## Targeting a prescribed density of NiCu (R-3m) via the pressure

We determine the pressure at which the density of NiCu (R-3m) reaches 9.558 g/cm³ within 0.010 g/cm³, using r2SCAN+rVV10 calculations in the unnamed plane-wave code. Calculations are available only at the following settings: 0, 2, 4 and 6 GPa.

At 0 GPa, the initial calculation yields 9.468 g/cm³. The result so far is too low. Given that pressure raises the density, 4 GPa is chosen next and yields 9.646 g/cm³. A linear fit to the two most recent results places the target near 2.0 GPa. At 2 GPa, the nearest setting available, the result is 9.558 g/cm³. This agrees with the target within the tolerance. The search ends after three runs.